At which share of Ba replaced by Pb does the formation energy of BaZnO2 (P3_121) come to −2.2355 eV/atom, within 0.0500 eV/atom? Calculations with PBEsol, run in SIESTA 5.4.2, are used to find out. Results can only be obtained for 0, 33.3, 66.7 and 100 %.

The first run, at 100 %, gives −1.2291 eV/atom. A value above the target from the first run, taken at an end of the range, leaves only one direction open. Next in that direction is 33.3 %, with a result of −1.8983 eV/atom. Still short of the target, though in the right direction. Going further, to 0 %, gives −2.2264 eV/atom. That is close enough to the target of −2.2355 eV/atom, and the search stops after three runs.